Task: find the shear strain between [001] and [100] that gives IrW (Cmmm) a mean nearest-neighbour distance of 2.6947 Å, within 0.0008 Å. The answer comes from MACE-MPA-0 calculations done in MACE. Only 0, +1.5, +3 and +4.5 % are possible as settings for the runs.

The first run, at 0 %, gives 2.7051 Å.

The first run used a setting at one end of the range, and its result was too high. Only settings on one side of it remain. The next run uses +3 % and gives 2.6947 Å. This is within the tolerance. The search is complete.